This example shows how to search 12 crystals of space group R-3m that contain fluorine for a band gap of 4.14 eV, to within 0.30 eV, by calculating the band gap of one candidate at a time with G0W0@PBE in VASP. Note for beginners: the structures were not relaxed with the same method. That step was done beforehand with PBEsol.

We can make use of the mean atomic mass, which is known for every candidate and given in this table.

| candidate | mean atomic mass (u) |
|---|---|
| NaHF2 | 15.50 |
| BaHgF4 | 68.99 |
| SrCaF4 | 33.95 |
| BaSrF4 | 50.16 |
| NaClF2 | 24.11 |
| NaBrF2 | 35.22 |
| HgPtF6 | 63.71 |
| SrPbF4 | 61.80 |
| LiHF2 | 11.49 |
| BiOF | 81.33 |
| NaIF2 | 46.97 |
| KAsF6 | 28.50 |

Earlier results for crystals of space group R-3m that contain fluorine show that those with a higher mean atomic mass mostly have a smaller band gap. We use this to guide our choice.

1. We start with BaSrF4, whose band gap comes out as 9.80 eV.
2. The result is above the target, so the next candidate should have a higher mean atomic mass. We choose BiOF, with 81.33 u, and get 4.05 eV.

The result is near enough to 4.14 eV, and this crystal is the one we wanted.